# Finding a crystal with a target formation energy among crystals that contain tin

I looked for a crystal among 13 crystals that contain tin whose formation energy is 0.6164 eV/atom to within 0.0400 eV/atom, computing one at a time with PET-OMat-S in UPET. Here are the candidates with their mean nearest-neighbour distance, taken from earlier calculations:

```
candidate           mean nearest-neighbour distance (Å)
Cs2SnPCl (P-6m2)                                 3.1538
Ge3Sn2Se4S (Cm)                                  2.6332
LaCu3Sn2 (P6/mmm)                                2.7821
Si12GeSn (R3m)                                   2.3823
ZnCoSn2S4 (P4/mmm)                               2.3730
RhSn (NiAs type)                                 2.7061
Cd4SnTe2S3 (I4mm)                                2.6902
GeSn (zinc blende)                               2.6907
Ni3Ag3Sn2 (Pmm2)                                 2.7388
GeSn2C (P6_3mc)                                  2.3516
Si5Ge2Sn5 (P3m1)                                 2.5524
MoSnS4 (Cmmm)                                    2.4514
ZrVSnC (P3m1)                                    2.1891
```

The choice uses a trend from earlier results for crystals that contain tin: where the mean nearest-neighbour distance is larger, the formation energy is mostly lower.

Starting with LaCu3Sn2: -0.1571 eV/atom. Too low. A smaller mean nearest-neighbour distance should help, so the next candidate is GeSn2C, with a mean nearest-neighbour distance of 2.3516 Å. It gives 0.6397 eV/atom. That is the one, so no further candidates need to be checked.